### A worked example: biaxial strain in the (100) plane and the volume per atom of SrSnO3 (Imma)

The task is to find the biaxial strain in the (100) plane at which SrSnO3 (Imma) has a volume per atom of 13.978 Å³. A result within 0.040 Å³ counts. We use SevenNet-l3i5 in SevenNet. Our choice is limited to -2, -1, 0, +1 and +2 %. Any other setting is outside what we can compute.

Run one, at -1 %, gives 13.603 Å³. Physics tells us that stretching a crystal usually gives it more volume. The value is too low, so we step to 0 %. The result is 13.786 Å³. A linear estimate from the last two runs puts the target near +1.0 %. We take the closest setting we have, +1 %. The result is 13.970 Å³. That meets the tolerance. No further runs are needed.